Task: find the pressure that gives HfMoO5 (C2) a lattice parameter c of 5.602 Å, within 0.005 Å. The answer comes from PBE calculations done in SIESTA 5.4.2. The search is limited to the settings 0, 2, 4 and 8 GPa, since runs are possible there and nowhere else.

At 8 GPa, the first value is 5.513 Å. The current result is too low, and pressure usually shortens the lattice parameters. The search therefore continues with 4 GPa, which gives 5.566 Å. Drawing a straight line through the last two results puts the target near 1.3 GPa. The next run is at 2 GPa, the nearest setting available, and gives 5.592 Å. The value moved toward the target without reaching it. The next run is further along, at 0 GPa, and gives 5.618 Å. Both 0 GPa and 2 GPa fall outside the tolerance, although the target of 5.602 Å lies between their results. They are neighbours, so no setting remains between them. The nearest result is that of 2 GPa, 5.592 Å. A straight line through the two results meets the target near 1.2 GPa.